The aim is to find the biaxial strain in the (0001) plane at which the mean nearest-neighbour distance of MgZnSe2 (P3m1) reaches 2.4727 Å, within 0.0006 Å. Calculations with revTPSS in VASP 6.6.1 answer this. Only the settings -1.5, -1, -0.5 and 0 % were available for the runs.

The first run, at 0 %, gives 2.4848 Å. The result so far is too high. It is known that stretching a crystal usually moves its atoms apart. The next run therefore uses −0.5 %. It gives 2.4806 Å. A straight line through the last two runs reaches the target at about −1.44 %. The nearest available setting is −1.5 %. It gives 2.4724 Å. The result is within the tolerance. No further runs are needed.